Here 16 crystals of two elements are screened for a mean nearest-neighbour distance of 2.2364 Å, with a tolerance of 0.0500 Å, by calculating one candidate after the other with vdW-DF-cx in SIESTA. The mean atomic mass is already known for every candidate and is listed below.

```
candidate    structure  mean atomic mass (u)
TiCu            P4/nmm                 55.71
WSe2          P6_3/mmc                113.93
LiC12           P6/mmm                 11.62
Ag3W             Fm-3m                126.86
NbN            WC type                 53.46
AlP        zinc blende                 28.98
GaAg         CsCl type                 88.80
BN                 R3m                 12.41
GaIr         CsCl type                130.97
AgF          CsCl type                 63.43
RuSi2         fluorite                 52.41
In2Au3           P-3m1                164.11
MoSe2         P6_3/mmc                 84.63
LiCu              R-3m                 35.24
TaAl3           I4/mmm                 65.47
ScBe5           P6/mmm                 15.00
```

Earlier results for crystals of two elements show that those with a higher mean atomic mass mostly have a larger mean nearest-neighbour distance, which helps guide the choice of the next candidate. The first candidate is GaAg, and its mean nearest-neighbour distance comes out at 2.8319 Å. Being too high, this calls for a candidate with a mean atomic mass that is lower. ScBe5, at 15.00 u, gives 2.2636 Å. This is the crystal we were looking for, so the search stops here.